Target: a mean nearest-neighbour distance of 2.198 Å ± 0.002 Å for Mg2ZnCdO4 (P4/mmm). The setting varied is biaxial strain in the (100) plane, and each run is a WC calculation in GPAW. The available settings are limited to -1.5, -1, -0.5 and 0 %.

A first calculation at −1 % returns 2.176 Å.

It is known that stretching a crystal usually moves its atoms apart. As the value at this point was too low, −0.5 % was chosen next and returned 2.187 Å.

From a linear estimate the target should lie at roughly 0.00 %. The run is made at 0 %, the closest available setting, and returns 2.198 Å.

The result falls within the tolerance, which completes the search.